## A target formation energy among crystals that contain titanium

Which of 10 crystals that contain titanium has a formation energy of -1.18 eV/atom, within 0.10 eV/atom? We calculate the formation energy candidate by candidate with PBEsol in VASP 6.6.1. The following table gives the known mean atomic mass of each candidate:

```
candidate     structure  mean atomic mass (u)
ZrTiCr2N4          Pmm2                  37.4
ZrTi2VSi2Ge2       Pmmm                  54.9
TiGaAu2         Heusler                 127.9
Zr4Ti4Ag3Hg        I4mm                  90.0
HfTi2SiO8            Pm                  35.9
HfTiPb2O6          I4/m                  73.7
Ti3Al2Mo3C4        P3m1                  44.5
TiAgS2            P-3m1                  55.0
SrHfTiPbO6          I-4                  61.7
Mg2HfTiO6            R3                  37.1
```

Earlier results for crystals that contain titanium show that those with a higher mean atomic mass mostly have a higher formation energy. This guides the choice of the next candidate.

For ZrTi2VSi2Ge2, the first candidate, we obtain a formation energy of -0.48 eV/atom.

This is too high, so we take a crystal with a lower mean atomic mass next: Mg2HfTiO6, whose mean atomic mass is 37.1 u. It gives -3.18 eV/atom.

To raise the result, we pick Ti3Al2Mo3C4, whose mean atomic mass is higher at 44.5 u. The calculation gives -0.53 eV/atom.

A straight line through the last two results puts the target at a mean atomic mass of about 42.7 u. Among the remaining candidates ZrTiCr2N4 comes nearest (37.4 u), and it gives -1.23 eV/atom.

That is within the tolerance, so the search has found its crystal.